This search looks for the pressure at which the phonon-limited resistivity at 300 K of LuH2 (fluorite) comes to 11.1 μΩ cm, within 0.1 μΩ cm, using PBEsol in the unnamed plane-wave code. Only the settings 0, 2, 4 and 8 GPa are available for runs.

Starting at 0 GPa, the calculation gives 11.8 μΩ cm.

An extreme setting gives the first value, and that value is too high. The search therefore continues on the one remaining side with 2 GPa, which returns 11.4 μΩ cm.

A linear estimate from the last two runs puts the target near 3.5 GPa. We run at 4 GPa, the closest available setting, and obtain 11.0 μΩ cm.

The result matches the target of 11.1 μΩ cm within the tolerance, and the search stops after three runs.